The aim is to find, among 12 point defects in crystals that contain aluminium, one whose maximum gap near the Fermi level is 1.707 eV to within 0.100 eV. Each candidate is calculated in turn with r2SCAN, using the unnamed plane-wave code.

Below is the distance to the site's neighbours of each candidate, as found in earlier calculations.

| candidate | crystal structure | defect | mean distance to neighbours (Å) |
|---|---|---|---|
| AlGa2In3P6 | Cm | C-doped, cell of 36 atoms | 2.157 |
| AlGaIn2As2P2 | Fmm2 | Fe-doped, cell of 32 atoms | 2.403 |
| BaAl2O4 | P6_322 | S-doped, cell of 42 atoms | 2.238 |
| Al2In5AsP6 | Imm2 | 20% Sn | 2.557 |
| Al4AsP3 | Amm2 | C-doped, cell of 48 atoms | 2.003 |
| Al2SiGeO7 | Cm | 14.3% F | 1.601 |
| Al6Ge5 | R-3c | Sn-doped, cell of 44 atoms | 2.774 |
| AlGaIn2Sb3As | Cm | Hg-doped, cell of 32 atoms | 2.739 |
| ScAlGa4N6 | Cm | C-doped, cell of 36 atoms | 2.039 |
| AlGa5As6 | R3 | Si-doped, cell of 24 atoms | 2.406 |
| AlGaInP3 | C2 | Si-doped, cell of 36 atoms | 2.291 |
| YAl4N5 | C2/m | Hf-doped, cell of 60 atoms | 2.170 |

Among point defects in crystals that contain aluminium, a larger distance to the site's neighbours has mostly gone with a smaller maximum gap near the Fermi level in earlier results. We use that to guide the choice.

Our first calculation is for Hf-doped YAl4N5 and gives 2.198 eV. Being too high, this points towards a larger distance to the site's neighbours. The candidate Si-doped AlGaInP3, with a distance to the site's neighbours of 2.291 Å, gives 1.755 eV. We have our answer: Si-doped AlGaInP3, with 1.755 eV. That took two runs.